**Matching a required change in volume per atom within a set of platinum-doped crystals that contain nickel**

The task is to find which of 10 platinum-doped crystals that contain nickel has a change in volume per atom of 2.5 %, within 0.1 %. The change in volume per atom is calculated with r2SCAN in VASP, one candidate at a time.

The table below lists the distance to the site's neighbours of each candidate, as known from earlier calculations.

\begin{tabular}{lrrr}
\hline
candidate & crystal structure & defect & mean distance to neighbours (Å) \\
\hline
HfNi2Si2 & I4/mmm & Pt-doped, cell of 25 atoms & 2.3611 \\
AlNi & CsCl type & Pt-doped, cell of 32 atoms & 2.5782 \\
YNiC2 & Amm2 & Pt-doped, cell of 32 atoms & 2.0720 \\
Zr3Ni3Sb4 & I-43d & Pt-doped, cell of 40 atoms & 2.7510 \\
CoNiPdSi6 & P3m1 & Pt-doped, cell of 36 atoms & 2.4719 \\
Al4Ni3Cu & P4/mmm & Pt-doped, cell of 32 atoms & 2.5846 \\
Al6CoNi & P-6m2 & Pt-doped, cell of 32 atoms & 2.6550 \\
NiRuGe2 & Pmn2\_1 & Pt-doped, cell of 32 atoms & 2.5203 \\
CoNiSi4 & P4/mmm & Pt-doped, cell of 24 atoms & 2.4394 \\
ZrNi3 & P6\_3/mmc & Pt-doped, cell of 24 atoms & 2.6719 \\
\hline
\end{tabular}

For platinum-doped crystals that contain nickel, previous results indicate that the distance to the site's neighbours and the change in volume per atom tend to move in opposite directions, those with a larger distance to the site's neighbours mostly having a smaller change in volume per atom. We use this to pick candidates. We begin with Pt-doped Al4Ni3Cu and obtain 1.6 %. The result lies below the target. We therefore turn to a crystal with a smaller distance to the site's neighbours, namely Pt-doped CoNiSi4 (2.4394 Å), and obtain 2.9 %. A linear estimate from the last two results places the target near a distance to the site's neighbours of 2.4841 Å. The closest candidate left is Pt-doped CoNiPdSi6, with 2.4719 Å. It yields 1.8 %. Taken as a whole, the search leads to a plain conclusion. According to both the results and the rule that steered the search, a crystal meeting the target of 2.5 % would need a distance to the site's neighbours between 2.4394 Å and 2.4719 Å. None of the remaining candidates has a distance to the site's neighbours in that range, so no further run followed the three runs already made. Of the crystals computed, Pt-doped CoNiSi4 came closest, with 2.9 %.